### Search for a given formation energy in crystals of space group Cm

Aim: among 13 crystals of space group Cm, find one with a formation energy of -0.7335 eV/atom, within 0.1000 eV/atom. Candidates are calculated one by one with PBE in SIESTA 5.4.2.

Earlier calculations already provide the volumes per atom of the candidates, shown here:

\begin{tabular}{lr}
\hline
candidate & volume per atom (Å³) \\
\hline
ZrHf2SiO8 & 12.881 \\
Be3HgS4 & 17.159 \\
Ga5InP6 & 22.196 \\
TaNbCN & 11.247 \\
Hf2Ta2NbCN4 & 11.440 \\
Si8GePb3 & 25.759 \\
Si5SnPbC5 & 15.214 \\
Al6AsN5 & 12.334 \\
Ta3VSe10 & 29.316 \\
Si7C5 & 12.884 \\
BaCaBi2Sb2 & 35.812 \\
Li3AlGaInO6 & 9.826 \\
Sc2AlInO6 & 12.826 \\
\hline
\end{tabular}

For crystals of space group Cm, earlier results suggest that the formation energy is mostly higher where the volume per atom is larger, so the choice follows the volume per atom.

First up is Li3AlGaInO6, at -2.1308 eV/atom. To go up, the next choice is Be3HgS4, whose volume per atom of 17.159 Å³ is larger. It gives -0.7059 eV/atom. The result meets the target of -0.7335 eV/atom, which ends the search with this crystal.